We searched for the biaxial strain in the (0001) plane at which the volume per atom of SiGe (P3m1) equals 22.3 Å³ to within 0.1 Å³. All runs used PBEsol as implemented in GPAW 26.7.0. The calculations are limited to 0, +1.2, +2.4 and +3.6 %.

At 0 %, the first calculation gave 21.5 Å³. So far the result is too low. It is known that stretching a crystal usually gives it more volume. The search therefore moves to +2.4 %. There the value is 22.3 Å³. This lies within the tolerance of the target value. No further runs are needed.